For Ti3NiSi4 (Pm), the biaxial strain in the (001) plane is sought at which the mean nearest-neighbour distance comes to 2.4120 Å within 0.0020 Å. The runs use PET-MAD-S 1.6 in UPET. Calculations are available only at the following settings: 0, +0.75, +1.5 and +2.25 %.

The first run, at +0.75 %, gives 2.4247 Å.

Because stretching a crystal usually moves its atoms apart and the value so far is too high, 0 % is the setting to try next. It gives 2.4133 Å. The target of 2.4120 Å is thus met within the tolerance, and the search stops here.